Calculations with PET-OMAD-S in UPET 0.3.1 are used to find, among 16 crystals of the NiAs type, a crystal whose elastic constant C13 equals 92 GPa to within 4 GPa. Only one candidate is calculated at a time. The candidates are listed below together with their mean nearest-neighbour distance, taken from earlier calculations.

```
candidate	mean nearest-neighbour distance (Å)
ScTe	2.908
SrO	2.551
HfN	2.248
AlSb	2.849
PdSb	2.741
NiAs	2.424
NbP	2.525
TiO	2.135
RhSn	2.661
CoBi	2.638
CdO	2.366
TiAs	2.577
NiS	2.340
AuSn	2.816
ZrN	2.274
CdSe	2.830
```

The choice of the next candidate was guided by earlier results for crystals of the NiAs type, according to which the elastic constant C13 mostly falls as the mean nearest-neighbour distance rises. The search is started with ZrN, which gives 150 GPa. With the result above the target, RhSn is selected next for its larger mean nearest-neighbour distance of 2.661 Å. This yields 110 GPa. From a linear estimate, a mean nearest-neighbour distance of about 2.835 Å is expected to give the target. The calculation is therefore performed for CdSe (2.830 Å), the closest remaining candidate, giving 55 GPa. Based on a straight line through the last two values, the target lies at a mean nearest-neighbour distance of approximately 2.716 Å. The closest candidate not yet calculated is PdSb, at 2.741 Å, and its result is 90 GPa. As this value lies within the tolerance of the target, the search among the crystals was concluded with this candidate.